**Tuning GaInTeS (Pm) to a wanted volume per atom by varying the biaxial strain in the (001) plane**

The question is at which biaxial strain in the (001) plane the volume per atom of GaInTeS (Pm) reaches 30.31 Å³, within 0.04 Å³. I answered it with AM05 calculations in VASP 6.6.1. The settings available are 0, +0.8, +1.6 and +2.4 %. No other values can be run.

Starting at 0 %, the run gives 29.79 Å³.

At this point the result is too low. The physics helps here: stretching a crystal usually gives it more volume. So +1.6 % is the sensible next step, and it returns 30.31 Å³.

That is within the tolerance, so the search stops here.